## A worked search: matching a target band gap among crystals that contain arsenic

Our question: among 10 crystals that contain arsenic, which one has a band gap of 2.05 eV, to within 0.06 eV? Each candidate is calculated separately with PBE0 in VASP. The structures used here were relaxed beforehand with LDA, another method.

The table below gives the mean atomic mass of each candidate, which we know beforehand.

```
candidate	structure	mean atomic mass (u)
Ga2InAs3	Imm2	79.84
Al2InBAs4	Pm	59.91
Al6SbAs3N2	P3m1	44.70
Al4Sb2AsP	I-4	57.17
Ga3SbAs2	P3m1	80.13
GaInAs2	P3m1	83.60
VCd2AsO7	Cm	42.06
GaInAs2	P-4m2	83.60
AlIn4As2P3	Cm	72.90
Al3AsP2	P3m1	36.30
```

Earlier results tell us something helpful about crystals that contain arsenic: those with a higher mean atomic mass mostly have a smaller band gap. We let this guide the search.

First up is Ga3SbAs2, for which we obtain 1.20 eV. Too low. The next candidate should have a lower mean atomic mass, so we take AlIn4As2P3, at 72.90 u, and get 2.08 eV. This lies within the tolerance, so the search ends with this crystal.